In this section I try to find which of 12 crystals with the half-Heusler structure has an elastic constant C44 of 77.02 GPa to within 3.00 GPa, calculating the elastic constant C44 of one candidate after another with PBE in GPAW. For each of the candidates, the formation energy had already been calculated previously, and the values are listed below.

```
candidate  formation energy (eV/atom)
TaNiSi                         -0.335
ScAuSn                         -0.783
LiMgBi                         -0.272
ZnAlAu                         -0.290
ZrCoAs                         -0.881
LiMgSb                         -0.370
LiMgAl                          0.219
GaCuSi                          0.113
AlCoCu                          0.225
KInSn                          -0.077
PtMoSi                          0.072
VNiSi                          -0.330
```

Earlier results for crystals with the half-Heusler structure show that those with a higher formation energy mostly have a lower elastic constant C44, and this trend was used to guide the choice of candidates.

The first candidate is AlCoCu, whose elastic constant C44 comes out as 2.96 GPa. The result is too low, which points to a lower formation energy. The next candidate is therefore ScAuSn, with a formation energy of -0.783 eV/atom, and it gives 54.92 GPa. The value is below the target, so the search moves to a candidate with a lower formation energy. This is ZrCoAs, whose formation energy is -0.881 eV/atom, and it gives 77.92 GPa. That is within the tolerance, which identifies this crystal as the one being searched for.